Finding the share of Se replaced by S at which CdSe (zinc blende) reaches a target maximum zone-centre vibration frequency

Here is how I found the share of Se replaced by S at which CdSe (zinc blende) has a maximum zone-centre vibration frequency of 295 cm⁻¹, to within 2 cm⁻¹. All runs were done with PET-OMAD-S+D3(BJ) in UPET. Runs are possible only at 0, 33.3, 66.7, 83.3 and 100 %, so that is the set of settings to choose from.

I started at 0 % and got 203 cm⁻¹.

Since the starting run sat at the extreme end of the range and its result was already too low, the search could only move the other way. I tried 66.7 % next and got 296 cm⁻¹.

Since this lies within the tolerance, the search was complete after two runs.

Interpolating between the runs, exactly 295 cm⁻¹ would be reached at about 66.0 %.